At which biaxial strain in the (001) plane does the minimum direct gap of LiInTe2 (I-42d) reach 1.397 eV, within 0.007 eV? We answer this with PBE calculations in GPAW. Runs can be performed at 0, +1.5, +3 and +4.5 %, but not at any intermediate setting.

A first run at 0 % gives 1.415 eV. Starting from an extreme setting, the first result came out too high. This leaves the settings on one side only, and the next run, with +1.5 %, yields 1.381 eV. Between the neighbouring settings 0 % and +1.5 % the result passes through 1.397 eV, yet neither run falls within the tolerance. Of the two, +1.5 % is closer, giving 1.381 eV. Interpolating linearly, we expect the target at roughly +0.8 %.